## Screening of crystals of four elements for a given formation energy

Objective: a formation energy of −1.83 eV/atom ± 0.07 eV/atom among 11 crystals of four elements. Method: r2SCAN in GPAW 26.7.0, one candidate per run.

For guidance, the mean atomic mass of each candidate is known and tabulated here.

```
candidate     structure  mean atomic mass (u)
BaZrFe2O6        P4/mmm                 43.62
YSc4Al2N7            Cm                 30.05
Pd3Pt2Si3Ge2       P3m1                 93.89
Al4Pt2Ru2Mo        P3m1                 88.46
Ag6AsPS6             R3                 67.53
VMnAlB2            C2/m                 30.90
HfMoAs2O2          C2/m                 76.05
MgZnSn2As4         Aem2                 78.35
Si3GeSnPb3           Cm                112.15
BaGaGeF          P4/nmm                 74.67
NiPd3Pt2Ge3          Pm                109.56
```

The choice of candidates follows a trend seen earlier for crystals of four elements. Where the mean atomic mass is higher, the formation energy is mostly higher as well.

The first candidate is BaZrFe2O6. Its formation energy comes out as −2.16 eV/atom.

The result is too low. BaGaGeF, with a higher mean atomic mass (74.67 u), follows and gives −1.83 eV/atom.

The search ends here with this crystal. Total: two runs.